Goal: a transverse speed of sound of 2.206 km/s, within 0.070 km/s. Candidates: 16 crystals that contain aluminium. Method: PET-OMat-S in UPET 0.3.1, one candidate per run.

We already know the volume per atom of every candidate from earlier calculations. Here they are.

```
candidate           volume per atom (Å³)
ScAlAsP (Cc)                      24.756
AlMo4C3 (P6_3/mmc)                12.020
AlGaFe4O8 (F-43m)                 10.571
AlAs (Pa-3)                       21.639
Li2TiAl (Heusler)                 14.878
Cr5AlSi4 (P4/mmm)                 12.458
ThAl4Co (Cmcm)                    18.109
Al8Ni5Cu2Ru (Cmmm)                12.502
Al2Co3Cu3 (Amm2)                  11.764
AlGaInSb3 (Cc)                    32.097
Be2AlGaIr4 (R-3m)                 12.589
Al3Co (R-3m)                      14.371
Al7Pt (R-3m)                      16.193
Al4NiIr2Ru (Pmmm)                 13.250
AlFeO3 (R32)                       9.640
AlIn2P3 (P3m1)                    24.452
```

Among crystals that contain aluminium, earlier results link volume per atom and transverse speed of sound: those with a larger volume per atom mostly have a lower transverse speed of sound. This helps us pick.

We start with AlGaFe4O8. The result is 3.720 km/s.

Since the result is too high, we choose a crystal with a larger volume per atom. This is AlIn2P3, at 24.452 Å³. Its result is 2.992 km/s.

Too high. We move to a larger volume per atom and pick AlGaInSb3, whose volume per atom is 32.097 Å³. This gives 2.185 km/s.

So the search ends with this crystal, close enough to 2.206 km/s.